Our goal is a crystal with a minimum direct gap of 4.10 eV, allowing 0.10 eV either way. There are 11 crystals that contain tin to choose from, and each calculation, done with PBE0 in VASP 6.6.1, covers one of them. The atomic positions and cell shapes were taken from a relaxation with PBE. To guide the choice, we use the mean atomic mass, which is known for all candidates:

| candidate | mean atomic mass (u) |
|---|---|
| HfSnS4 (Pc) | 70.9 |
| SnSiO4 (P-3m1) | 35.1 |
| SnSiO4 (F-43m) | 35.1 |
| SrCaSn2O6 (P4/mmm) | 46.1 |
| Ba3Ti2SnO9 (P4/mmm) | 51.4 |
| Ba3HfSn2O9 (P4/mmm) | 64.8 |
| Sr3SnO (Pm-3m) | 79.5 |
| Mg2Sn3O8 (P6_3mc) | 41.0 |
| TiSnPb2O6 (P4mm) | 67.7 |
| CdSi2SnO7 (C2) | 36.3 |
| TiSnO4 (I-4m2) | 38.4 |

Earlier results for crystals that contain tin show that those with a higher mean atomic mass mostly have a smaller minimum direct gap. We use this to guide the choice.

Starting with Sr3SnO, we get 0.34 eV.

Since the result is too low, TiSnO4 comes next. Its mean atomic mass of 38.4 u is lower. The calculation gives 4.95 eV.

A straight line through the last two results puts the target at a mean atomic mass of about 46.0 u. Of the remaining candidates, SrCaSn2O6 comes nearest (46.1 u), and it gives 4.38 eV.

A linear estimate from the last two results suggests a mean atomic mass of roughly 49.9 u. We take Ba3Ti2SnO9, whose mean atomic mass of 51.4 u is nearest, and get 4.07 eV.

That matches the target of 4.10 eV, so the search ends with this crystal.